### Searching among crystals of space group R3m for a target band gap

Calculations with HSE03 in VASP 6.6.1 are used, one candidate at a time, to find which of 11 crystals of space group R3m has a band gap of 0.472 eV to within 0.100 eV. Before these calculations, all structures were relaxed with PBE.

Listed below is the mean atomic mass of each candidate, which is already known.

```
candidate    mean atomic mass (u)
MgHgTeSe                   107.87
Al5As4P                     46.56
Mg2Zn3Te4Se                 83.41
SiC                         20.05
LiCuHBr                     37.85
GaAl3As4                    56.29
Hg2TeSe                    151.94
Al3In2Sb5                   91.94
AlIn3N4                     53.43
BaSrTi2O6                   41.67
BaCeO2F2                    57.91
```

Earlier results for crystals of space group R3m show that those with a higher mean atomic mass mostly have a smaller band gap. This guides the choice among the candidates.

1. A first calculation for BaCeO2F2 yields 3.263 eV.
2. The result is too high, so the next candidate should have a higher mean atomic mass: MgHgTeSe, at 107.87 u, which gives 0.511 eV.

The tolerance is satisfied, which identifies this crystal as the one the search was looking for.